# Finding the strain along [001] under uniaxial stress that gives Fe3Ni (Cu3Au type) the transverse strain I want

Which strain along [001] under uniaxial stress brings the transverse strain of Fe3Ni (Cu3Au type) to 0.42 %, within 0.04 %, can be answered with PBEsol calculations in VASP, and that is what was done here. The choice is restricted to -1, -0.5, +0.5 and +1 %, since those are the only settings at which runs can be made.

At +1 %, the first result is −0.36 %.

The value so far is too low, and since a crystal that is stretched in one direction usually shrinks across it, the next setting to try is −0.5 %, which gives 0.19 %.

Following a linear estimate based on the last two runs, the target lies near −1.13 %. The nearest available choice, −1 %, gives 0.40 %.

This is close enough to the target of 0.42 %, and the search ends after three runs.